# Finding the biaxial strain in the (001) plane that gives ZrHf2TiO8 (C222) a target volume per atom

At which biaxial strain in the (001) plane does the volume per atom of ZrHf2TiO8 (C222) come to 13.385 Å³, within 0.008 Å³? Calculations with PBEsol in the unnamed plane-wave code answer the question. A run is possible at 0, +0.5, +1 and +1.5 %, and at no setting in between or beyond.

A first run at +1.5 % returns 13.483 Å³. So far the result is too high. Because stretching a crystal usually gives it more volume, the next run uses +1 % and obtains 13.434 Å³.

A linear estimate from the last two runs puts the target near +0.50 %. We run at +0.5 %, the closest setting available, and obtain 13.384 Å³. With this result inside the tolerance, the search is complete.